### Setting the lattice parameter c of Al3Ni2 (P-3m1) by pressure

For Al3Ni2 (P-3m1), which pressure gives a lattice parameter c of 4.7861 Å within 0.0030 Å? Calculations with PET-MAD-S 1.6 in UPET answer this. We can run at 0, 2, 4 and 6 GPa and at no other setting.

Start at 0 GPa. Result: 4.8464 Å. It is known that pressure usually shortens the lattice parameters. The value is too high, so 2 GPa is the next setting. It gives 4.8245 Å. A linear estimate puts the target near 5.5 GPa. The run at 6 GPa, the nearest available, gives 4.7845 Å. That meets the target of 4.7861 Å within the tolerance. No further runs are needed.